## Finding the share of Ti replaced by Sn that gives BaSr2Ti3O9 (P-3m1) the volume per atom we want

Our task is to find the share of Ti replaced by Sn at which BaSr2Ti3O9 (P-3m1) has a volume per atom of 12.45 Å³, within 0.08 Å³. We shall do this by running PBE calculations in VASP. Only the following settings are available for the runs: 0, 33.3, 66.7 and 100 %.

Starting at 33.3 %, we obtain 13.03 Å³. Since the result is too high and one point tells us nothing about the direction, we add a run at 66.7 %. This gives 13.58 Å³. The result moved away from the target, so we turn round and try 0 %, which gives 12.50 Å³. That falls within the tolerance, and the search is complete.